Calculations with r2SCAN in VASP 6.6.1 were run one candidate at a time to find which of 16 crystals of space group Cm had a band gap of 0.53 eV, within 0.10 eV. The crystal structures had been relaxed beforehand with PBEsol. The known mean atomic mass of each candidate is given below.

```json
[
  {"candidate": "Sc2AlGa3N6", "mean atomic mass (u)": 34.18},
  {"candidate": "Al2SiGeO7", "mean atomic mass (u)": 24.24},
  {"candidate": "VMo2Si5Ge", "mean atomic mass (u)": 50.66},
  {"candidate": "Ge3Sn2Te4Se", "mean atomic mass (u)": 104.47},
  {"candidate": "LiGaSeS", "mean atomic mass (u)": 46.92},
  {"candidate": "SiSnPbC", "mean atomic mass (u)": 91.50},
  {"candidate": "Si4GeSnC2", "mean atomic mass (u)": 40.96},
  {"candidate": "Fe3CoPt3", "mean atomic mass (u)": 115.96},
  {"candidate": "MgZnTe2", "mean atomic mass (u)": 86.22},
  {"candidate": "Mg2GeS2O2", "mean atomic mass (u)": 31.05},
  {"candidate": "Sn3TeSe4S", "mean atomic mass (u)": 92.41},
  {"candidate": "Mg2GeTe2O2", "mean atomic mass (u)": 58.35},
  {"candidate": "CoNiPt6Si8", "mean atomic mass (u)": 94.55},
  {"candidate": "Ge4Te2SeS", "mean atomic mass (u)": 82.09},
  {"candidate": "In2SbN", "mean atomic mass (u)": 91.35},
  {"candidate": "ScAlGa3InN6", "mean atomic mass (u)": 40.00}
]
```

Earlier results for crystals of space group Cm showed that those with a higher mean atomic mass mostly had a smaller band gap, and this guided the choice of candidates.

We started with In2SbN, which gave 0.00 eV.

With the result too low, we chose Ge4Te2SeS, whose mean atomic mass of 82.09 u was lower. Its calculation gave 0.32 eV.

The result was below the target, and we moved to a lower mean atomic mass with Mg2GeTe2O2 (58.35 u), which gave 0.00 eV.

Against expectation from the rule of thumb, the value for Mg2GeTe2O2 moved away from the target, so other factors besides mean atomic mass played a part. The search was continued. Since the value was too low, the next candidate had a lower mean atomic mass. This was LiGaSeS, with a mean atomic mass of 46.92 u, and it gave 0.60 eV.

This was the crystal in question, found after four runs.